Minimum direct gap across films with (10-11) faces: finding a suitable candidate

This search covers 14 films with (10-11) faces. The goal is a minimum direct gap of 1.0 eV within 0.1 eV, and candidates are calculated one after another using PBEsol in VASP 6.6.1. The mean nearest-neighbour distances of the candidates, known from earlier calculations, are as follows:

\begin{tabular}{lrrr}
\hline
candidate & crystal structure & film & mean nearest-neighbour distance (Å) \\
\hline
BeF2(10-11) & P6\_222 & 13.3 Å & 1.5176 \\
SrCd2As2(10-11) & P-3m1 & 6.8 Å & 2.7398 \\
Rb2CO3(10-11) & P6\_3/mcm & 4.1 Å & 1.7977 \\
CaZn2Sb2(10-11) & P-3m1 & 6.8 Å & 2.7099 \\
TiO2(10-11) & P3\_221 & 7.8 Å & 1.8075 \\
La2O3(10-11) & P-3m1 & 8.9 Å & 2.2735 \\
Ga2O3(10-11) & R-3c & 4.1 Å & 1.8058 \\
AlGaO3(10-11) & R-3 & 12.1 Å & 1.8363 \\
Li2ZrN2(10-11) & P-3m1 & 7.5 Å & 1.9397 \\
GaSiO3(10-11) & P-31m & 10.1 Å & 1.7675 \\
CaCd2Sb2(10-11) & – & 7 Å, Ca at the surface & 2.9241 \\
CaZn2P2(10-11) & P-3m1 & 12.3 Å & 2.4629 \\
Ti2O3(10-11) & R-3c & 4.2 Å & 1.8652 \\
NaNbO3(10-11) & R-3 & 4.4 Å & 1.9281 \\
\hline
\end{tabular}

We rely on a trend seen earlier for films with (10-11) faces: where the mean nearest-neighbour distance is larger, the minimum direct gap is mostly smaller. This helps decide which candidate comes next.

The first candidate is SrCd2As2(10-11), and its minimum direct gap comes out at 0.7 eV. The result falls short, so we pick CaZn2P2(10-11), with a smaller mean nearest-neighbour distance of 2.4629 Å. Its result is 1.0 eV. This crystal falls within the tolerance of the target, so the search ends with it.